# Finding the biaxial strain in the (001) plane that gives Ti2N (rutile) a chosen mean nearest-neighbour distance

We look for the biaxial strain in the (001) plane that gives Ti2N (rutile) a mean nearest-neighbour distance of 2.071 Å, to within 0.001 Å. Each run is a PBE calculation in SIESTA. We may pick from -1, -0.5, 0, +0.5 and +1 %. No other setting can be run.

Run one is at 0 %. It yields 2.082 Å. Here the result is too high. It is known that stretching a crystal usually moves its atoms apart. Following this, we try -0.5 %. It yields 2.071 Å. This is within the tolerance. The search ends.